We want to find the share of Al replaced by In at which GaAlN2 (P3m1) has a volume per atom of 11.8 Å³, give or take 0.1 Å³. To do so, we run calculations with WC in SIESTA. Only the following settings can be computed: 0, 33.3, 66.7 and 100 %.

A first calculation at 66.7 % yields 12.7 Å³. Since the result lies above the target and one run says nothing about the trend, a second run follows at 100 %. The result is 13.7 Å³.

A linear estimate from the last two runs puts the target near 37 %. The nearest setting we can use is 33.3 %, and it yields 11.8 Å³. The target of 11.8 Å³ has now been reached closely enough, and the search finishes after three runs.